This section looks for one among 11 crystals that contain gallium with an estimated Vickers hardness of 5.7 GPa, within 0.2 GPa. Candidates are calculated one at a time with PBEsol in GPAW 26.7.0. For each candidate, the bulk modulus is already known from earlier calculations. The following table gives these values.

```
candidate	structure	bulk modulus (GPa)
Ga3AlAs4	P-43m	71
Al2GaInSb4	Cm	50
Al2GaAs3	I-4m2	72
GaAl3As4	Pmm2	72
GaAlAs2	I-42d	72
Ga3InAs4	P-43m	63
Al2GaSbAs2	I-4m2	64
GaB3As4	Pmm2	116
GaAlSb2	P3m1	54
AlGa3SbAs3	Cm	66
GaBSbAs	R3m	84
```

Among crystals that contain gallium, the bulk modulus and the estimated Vickers hardness mostly rise together. So a higher bulk modulus points to a higher estimated Vickers hardness. This guides the next choice.

The search begins with GaAlSb2, which gives 4.4 GPa.

The value is too low. So the search moves to a higher bulk modulus. The next candidate is Ga3InAs4 (63 GPa), which gives 5.3 GPa.

A straight line through the last two results puts the target at a bulk modulus of about 67 GPa. Of the candidates left, AlGa3SbAs3 comes nearest, at 66 GPa. It gives 5.7 GPa.

This is the crystal that was looked for. The search ends here.